Out of 14 crystals of space group P3m1, I want one whose mean nearest-neighbour distance comes to 2.547 Å within 0.030 Å. The calculations use rev-vdW-DF2 in VASP, and I do them for one candidate at a time. I start from the mean atomic mass, which is available for all candidates:

```
candidate,mean atomic mass (u)
TaNbTe3Se,122.60
TiMoTe2Se2,92.83
CdSiNCl,47.49
WMoTe3Se,123.59
ZrMo3Te3Se5,96.39
ZrHfSnSe6,95.81
WPbSe2S2,102.18
NbBiCl,112.45
Zn2GeSe3,73.38
BSb,66.28
InBPN,42.65
HfNbMoSe6,93.46
WSn2Se4S2,89.03
TaSnTe3Se,126.91
```

Earlier results for crystals of space group P3m1 show that those with a higher mean atomic mass mostly have a larger mean nearest-neighbour distance. I used this to guide the choice.

1. The first calculation, for CdSiNCl, gives a mean nearest-neighbour distance of 2.101 Å.
2. That is too low, so the next candidate should have a higher mean atomic mass. I chose ZrMo3Te3Se5, whose mean atomic mass is 96.39 u. It gives 2.654 Å.
3. A straight line through the last two results puts the target at a mean atomic mass of about 86.93 u. Of the remaining candidates, WSn2Se4S2 comes nearest (89.03 u), and it gives 2.626 Å.
4. The straight line through the last two results meets the target near a mean atomic mass of 68.26 u, so I ran BSb, whose mean atomic mass of 66.28 u is the closest left. It gives 2.262 Å.
5. The value lies below the target, which points to a higher mean atomic mass. The next candidate is Zn2GeSe3, with 73.38 u, and it yields 2.503 Å.

I stopped the search at this point. According to the results so far and the rule that guided the selection, a suitable crystal would need a mean atomic mass between 73.38 u and 89.03 u. No remaining candidate on my list meets that condition. The nearest I reached was 2.503 Å, for Zn2GeSe3, over five runs in total.